Finding the pressure at which the lattice parameter a of Sr2HfNbO6 (P4/mmm) is 4.0307 Å, within 0.0030 Å, took several r2SCAN calculations in VASP, which I describe below. Bear in mind that the calculations can be set up at 0, 3, 6 and 9 GPa and at no other settings.

My starting point was 0 GPa, and the result there was 4.0699 Å. Since the value was too high and pressure usually shortens the lattice parameters, the sensible next step was 3 GPa. It gave 4.0488 Å. The last two runs, joined by a straight line, point to about 5.6 GPa. I ran the nearest setting available, 6 GPa, which came out at 4.0290 Å. Since this lies within the tolerance, the search was complete after three runs.